We looked for a crystal among 13 crystals of space group Cm whose Debye temperature is 585.2 K, within 10.0 K, calculating one candidate at a time using SevenNet-l3i5 in SevenNet.

For reference, here is the mean nearest-neighbour distance of every candidate, taken from previous calculations.

```
candidate       mean nearest-neighbour distance (Å)
MgZn2Si2GeP6                                  2.289
MgZn5O6                                       1.998
Hf2TiNbO8                                     2.029
MgCuO2                                        1.967
MgHfO3                                        2.052
MgZnAl4O8                                     1.909
AlGa5PN5                                      1.982
MgZn6CdO8                                     2.011
Al2GaCd3Bi3Te3                                2.775
ZrW3Si5                                       2.586
Mg2TiSiO6                                     1.790
In4Si2GeSnO14                                 1.811
CoNiPd2                                       2.542
```

For crystals of space group Cm, previous calculations suggest a simple rule: where the mean nearest-neighbour distance is larger, the Debye temperature is mostly lower. The next candidate is picked accordingly.

The first candidate is MgZn5O6, whose Debye temperature comes out at 411.2 K. Since the value is too low, the next candidate should have a smaller mean nearest-neighbour distance. That is Mg2TiSiO6, at 1.790 Å, and it yields 582.3 K. This crystal is the one we were looking for, so the search stops here.